### Matching a target minimum direct gap among crystals of space group I-4m2

Which of 10 crystals of space group I-4m2 has a minimum direct gap of 2.6 eV, within 0.2 eV? The minimum direct gap is calculated with r2SCAN0 in VASP 6.6.1, one candidate at a time. Structural relaxation was done first, with PBE, and the calculations here were run on the resulting structures.

Each candidate's mean atomic mass is known beforehand:

```
candidate  mean atomic mass (u)
Al3As2P                    43.6
HfTiSi2O8                  34.2
RbMg2AsS                   48.2
HfSi2SnO8                  40.1
GaIn2P3                    65.4
HfSi2GeO8                  36.3
GaIn2Sb3                  110.8
GaIn2As3                   87.4
Ga3As2P                    65.0
Al2B3Sb5                   69.5
```

To choose among the candidates, we use what earlier results show for crystals of space group I-4m2: a higher mean atomic mass mostly comes with a smaller minimum direct gap.

We start with GaIn2As3. Its minimum direct gap comes out as 1.0 eV. Below the target. Next is Ga3As2P, with a mean atomic mass of 65.0 u, which is lower. The calculation gives 2.3 eV. Since the value lies below the target, we take RbMg2AsS, whose mean atomic mass is lower at 48.2 u. Its result is 2.6 eV. Since this lies within the tolerance, the search ends with this crystal.